Matching a required density within a set of crystals of three elements

Among 13 crystals of three elements, I look for a density of 6.97 g/cm³ within 0.30 g/cm³. Each candidate is calculated in turn with SevenNet-0 in SevenNet 0.13.0. Below, the candidates are listed with their mean atomic mass, which is already known.

\begin{tabular}{lr}
\hline
candidate & mean atomic mass (u) \\
\hline
Mn3Ga2Fe3 (Amm2) & 59 \\
Lu3InO6 (Pm) & 74 \\
W2SiC (P-6m2) & 102 \\
TaNbMo (I4mm) & 123 \\
In3SbP2 (I-4m2) & 88 \\
FeNiB2 (Pmc2\_1) & 34 \\
Al4GaN5 (C2/m) & 25 \\
Al2AsP (Cm) & 40 \\
Ba2CuSe3 (P-6) & 96 \\
CuAg2Sn (Heusler) & 99 \\
SrZn2As2 (P-3m1) & 74 \\
Ta2VN3 (P-62m) & 76 \\
NbV5Ga2 (P-4m2) & 61 \\
\hline
\end{tabular}

Earlier results for crystals of three elements show that those with a higher mean atomic mass mostly have a higher density. I use this trend to guide the choice of the next candidate. Al2AsP is calculated first and gives 3.00 g/cm³. With the result below the target, I move to Lu3InO6, whose mean atomic mass of 74 u is higher. The calculation gives 8.65 g/cm³. A straight line through the last two results puts the target at a mean atomic mass of about 64 u. Of the remaining candidates, NbV5Ga2 (61 u) comes closest and gives 7.01 g/cm³. This crystal is the one sought, as its value is close enough to 6.97 g/cm³ to meet the tolerance.